The density of crystals of two elements: a search for a wanted value

The task is to find, among 12 crystals of two elements, a crystal with a density of 6.82 g/cm³, within 0.50 g/cm³. We calculate the density for one candidate after another, with MS1 in VASP 6.6.1. For every candidate the mean atomic mass is known in advance, as listed below.

| candidate | mean atomic mass (u) |
|---|---|
| MgS (NiAs type) | 28.18 |
| TaB (rock salt) | 95.88 |
| Hf3C2 (P4/mbm) | 111.90 |
| LiN3 (R-3m) | 12.24 |
| RuO2 (rutile) | 44.36 |
| Si9Ge (I-4) | 32.54 |
| SiSn (P6_3mc) | 73.40 |
| CoNi (R-3m) | 58.81 |
| ReO3 (ReO3 type) | 58.55 |
| InAs (zinc blende) | 94.87 |
| CoSn (P6/mmm) | 88.82 |
| TaC (rock salt) | 96.48 |

Earlier results for crystals of two elements show that those with a higher mean atomic mass mostly have a higher density. We use this to guide the choice of candidates.

For Hf3C2, the first crystal we calculate, the density is 13.94 g/cm³.

We are above the target, and a crystal with a lower mean atomic mass comes next: CoNi, at 58.81 u. Its result is 9.34 g/cm³.

From a linear estimate based on the last two runs, the target should lie at a mean atomic mass near 29.73 u. The closest candidate left is MgS, with 28.18 u. Its result is 2.64 g/cm³.

The last two results give a linear estimate. The target should lie at a mean atomic mass of about 47.29 u. Among those left, RuO2 is closest at 44.36 u. It yields 6.99 g/cm³.

The result lies within the tolerance, which makes this the crystal sought. No further candidates need to be checked.